# Search among crystals that contain barium for a set elastic constant C44

This entry records a search among 12 crystals that contain barium for one with an elastic constant C44 of 13.1 GPa, within 2.0 GPa. Candidates are calculated one after another with PET-OMAD-S, using UPET 0.3.1. The candidates and their mean nearest-neighbour distance, taken from earlier calculations, are shown below.

| candidate | mean nearest-neighbour distance (Å) |
|---|---|
| Ba3PbO (Pm-3m) | 2.94 |
| RbBa2PCl2 (P-6m2) | 3.21 |
| BaTiF6 (R-3m) | 1.98 |
| Ba2SbPS6 (Fm-3m) | 2.54 |
| BaAgSb (P6_3/mmc) | 3.05 |
| Ba3Ge2 (P4_32_12) | 3.04 |
| BaS (rock salt) | 3.17 |
| BaZn (R-3m) | 3.46 |
| Ba2HfTiO6 (Fm-3m) | 2.17 |
| Ba2HgH6 (I4/mmm) | 2.23 |
| Ba2VInO6 (P4/mmm) | 2.12 |
| BaIF (P4/nmm) | 2.97 |

Among crystals that contain barium, a larger mean nearest-neighbour distance has mostly gone with a lower elastic constant C44 in earlier results. The search uses this to pick the next candidate. First, Ba3Ge2 is calculated: 20.6 GPa. This is too high, so a crystal with a larger mean nearest-neighbour distance is tried next: BaS, whose mean nearest-neighbour distance is 3.17 Å. It gives 16.1 GPa. On a linear estimate, the target corresponds to a mean nearest-neighbour distance near 3.26 Å. Among the remaining crystals RbBa2PCl2 is closest, at 3.21 Å, and its result is 12.7 GPa. That matches the target of 13.1 GPa, and the search stops after three runs.